For TaCo3 (Cu3Au type), the strain along [111] under uniaxial stress is sought at which the transverse strain comes to 0.29 % (within 0.06 %). The runs use PET-OMAD-S in UPET 0.3.1. Runs are possible only at the following settings: -3, -1.5, +1.5 and +3 %.

A first run at +1.5 % yields -0.31 %. So far the value is too low, and a crystal that is stretched in one direction usually shrinks across it. Hence the next run uses -3 %. Result: 0.61 %. A straight line through the last two runs reaches the target at about -1.4 %. The nearest available setting is -1.5 %, which gives 0.30 %. The result is close enough to 0.29 %, and the search is complete after three runs.